For In2SbAs (R3m), the aim is a strain normal to the plane of -1.4 %, within 0.3 %. The question is what biaxial strain in the (10-10) plane gets there, and CHGNet 0.3.0 calculations in the chgnet package answer it. The calculations can only be run at a fixed set of settings: -1.5, -0.75, +0.75 and +1.5 %.

To begin with, a calculation at +1.5 % yields -3.0 %. It is well established that a crystal that is stretched in a plane usually gets thinner across it. Given that the current value is too low, +0.75 % is the natural next choice, and it yields -1.6 %. That is within the tolerance, so the search ends after two runs.